This protocol describes a search for the share of Te replaced by S at which the mean nearest-neighbour distance of GeTe (single layer) equals 2.607 Å within 0.020 Å. All runs use LDA in CP2K 2026.2. Keep in mind that calculations are possible at 0, 16.7, 50, 83.3 and 100 % and at no other settings.

Run 1 is made at 100 %. Result: 2.367 Å.

The first run used a setting at one end of the available range, and its result came out too low. Only settings on one side are left to try, so the next run uses 50 %. It gives 2.465 Å.

Right direction, not far enough. A run at 16.7 % gives 2.601 Å.

This lies within the tolerance around the target of 2.607 Å, so the search ends after three runs.